At which pressure does the lattice parameter a of LaSe (rock salt) reach 5.956 Å, within 0.007 Å? I ran PBE calculations in GPAW 26.7.0 to find out. The runs are limited to the following settings: 0, 1.5, 3 and 6 GPa.

Run 1 at 0 GPa comes out at 6.104 Å. The value so far is too high. Since pressure usually shortens the lattice parameters, the next run goes to 3 GPa, which gives 6.024 Å. The last two runs, joined by a straight line, hit the target at roughly 5.5 GPa. 6 GPa is the nearest setting I can use, and it gives 5.957 Å. Close enough to the target of 5.956 Å. Done after three runs.